Which thickness of a film with (110) faces gives InSb (zinc blende) the wanted minimum direct gap

The aim is to find the thickness of a film with (110) faces at which the minimum direct gap of InSb (zinc blende) comes to 0.42 eV, within 0.02 eV, using LDA calculations in CP2K. Structures used here come from an earlier relaxation with PBE. Calculations can be carried out only at the following settings: 7, 9.4, 11.7 and 14.1 Å.

Starting at 14.1 Å, the result is 0.34 eV. Because the opening run used the extreme setting and fell short of the target, the remaining options all lie on one side of it. Next in line is 11.7 Å, with a result of 0.43 eV. This meets the target of 0.42 eV within the tolerance, and no further runs are needed after two runs.